Using GPAW with PBEsol, we search for the biaxial strain in the (001) plane at which the volume per atom of LaYGa4Pt4 (P4mm) equals 18.68 Å³, allowing 0.02 Å³. Runs can be performed at -2, -1, 0, +1 and +2 %, but not at any intermediate setting.

Starting at +2 %, we obtain 18.76 Å³. Given that stretching a crystal usually gives it more volume, we step from a result that is too high to 0 %. There we find 18.58 Å³.

Drawing a straight line through the latest two points puts the target near +1.1 %. At +1 %, the closest setting, the result is 18.69 Å³. This is within the tolerance, so the search ends here after three runs.